**Identification of a crystal with a given density among crystals that contain tellurium**

One of 14 crystals that contain tellurium is to be identified whose density comes to 6.80 g/cm³, within 0.10 g/cm³. The candidates are calculated in turn with PET-OMat-S+D3(BJ) in UPET 0.3.1.

The mean atomic mass of each candidate is already known and is listed in the following table.

| candidate | structure | mean atomic mass (u) |
|---|---|---|
| Al3GaAg4Te4Se4 | C2 | 88.03 |
| Ga2TeS | P-6m2 | 74.78 |
| MgCd2Te2Se | P3m1 | 97.22 |
| Sb4Te3S3 | Cm | 96.60 |
| LiInTe2 | R3m | 94.24 |
| Bi2SbAsTe3Se3 | Pm | 123.44 |
| InAgHg2Te4 | I-42m | 141.78 |
| Bi4AsTe3SeBr | Cm | 145.25 |
| Y4Sb2Te3 | P-43m | 109.10 |
| Cd4Te3S | Cm | 108.06 |
| Cd2TeSe | R3m | 107.85 |
| Mg2TeSe | I-42d | 63.80 |
| AlGaTeSe | Pm | 75.82 |
| CdSnTe2 | R3m | 121.58 |

Earlier results for crystals that contain tellurium show that those with a higher mean atomic mass mostly have a higher density. This guides the choice of the next candidate.

The search begins with MgCd2Te2Se. Its density is 5.06 g/cm³. Since the value is too low, the search moves to a higher mean atomic mass and takes InAgHg2Te4 (141.78 u), which yields 6.86 g/cm³. The crystal sought has thereby been found, after two runs in total.